### Tuning TiFe2Sn (Heusler) to a wanted mean nearest-neighbour distance by varying the biaxial strain in the (001) plane

To find the biaxial strain in the (001) plane that brings the mean nearest-neighbour distance of TiFe2Sn (Heusler) to 2.5700 Å (within 0.0008 Å), I ran a series of PBEsol calculations with VASP. For this one, runs can be done at -1.5, -1, -0.5 and 0 % and nowhere in between.

At 0 % the result is 2.5801 Å.

The value so far is too high. Since stretching a crystal usually moves its atoms apart, the next setting to try is -1 %, and that gives 2.5695 Å. That is within the tolerance, so the search stops here.